Among 12 crystals that contain selenium, we look for a mean nearest-neighbour distance of 2.7048 Å with a tolerance of 0.0300 Å. The mean nearest-neighbour distance of each candidate is calculated with optB88-vdW in VASP, one at a time.

The table below lists the mean atomic mass of each candidate, which is already known.

```
candidate    structure  mean atomic mass (u)
ZrSe2           P2_1/c                 83.06
Ge5SnTeSe5        P3m1                 83.69
Hf5Se4            I4/m                134.26
GeBi2Te2Se2       Pmm2                129.10
BSe               R-3m                 44.89
In4SeC2S           I-4                 74.29
ZnBiAsSe           R3m                107.06
Pb2SeS          P4/mmm                131.36
MgSe          P4_2/mnm                 51.64
ScZnAsSe           R3m                 66.06
SnPb5TeSe5        P3m1                139.76
HfSe2        CdI2 type                112.14
```

Among crystals that contain selenium, a higher mean atomic mass mostly goes with a larger mean nearest-neighbour distance, as earlier results show. We use this to choose among the candidates. We start with ScZnAsSe, which gives 2.5131 Å. The result is below the target. The next choice is a crystal with a higher mean atomic mass: Ge5SnTeSe5, at 83.69 u. It gives 2.7666 Å. From the last two results, a straight line points to a mean atomic mass near 79.39 u. ZrSe2 is nearest among those left, with 83.06 u, and gives 2.6868 Å. No further crystals need to be checked, because this result is within the tolerance. This crystal is the one that was looked for.